We want the share of P replaced by As at which MoP (WC type) has a mean nearest-neighbour distance of 2.57 Å, with a tolerance of 0.01 Å. Each run is a SevenNet-l3i5 calculation in SevenNet. Runs can be done at 0, 33.3, 66.7 and 100 %, and at no other setting.

The first run, at 0 %, gives 2.46 Å.

The result of the first run, made at the edge of the range of settings, was below the target. This leaves settings on one side only. Of these, 33.3 % is run next, with the result 2.48 Å.

The target is not yet reached, but the direction is correct. The next setting is 66.7 %, which gives 2.52 Å.

The result moved toward the target but did not reach it. So we go further, to 100 %, and get 2.57 Å.

The value is close enough to the target of 2.57 Å, so no further run is needed.